Biaxial strain in the (001) plane required for a given static permittivity of SiGeO4 (Cmmm)

The target is a static permittivity of 13.7 ± 0.1 for SiGeO4 (Cmmm). The biaxial strain in the (001) plane is varied, and each setting is evaluated with PBEsol in VASP. No settings other than 0, +0.8, +1.6 and +2.4 % are accessible in the calculations.

At 0 %, the first calculation yielded 12.2. A value that was too low was obtained with the first run, which used an extreme setting. Settings on one side only are left to be tried. +0.8 % was run next and yielded 12.8.

This moved towards the target without reaching it. Continuing in the same direction, +2.4 % gave 14.7. From a straight line through the last two points, the target is expected at approximately +1.56 %, so the nearest available setting, +1.6 %, was used next, giving 13.7. This is within the tolerance of the target, and the search was ended after four runs.

The sequence of runs is reproduced in the table that follows.

| strain (%) | static relative permittivity |
|---|---|
| 0 | 12.2 |
| 0.8 | 12.8 |
| 2.4 | 14.7 |
| 1.6 | 13.7 |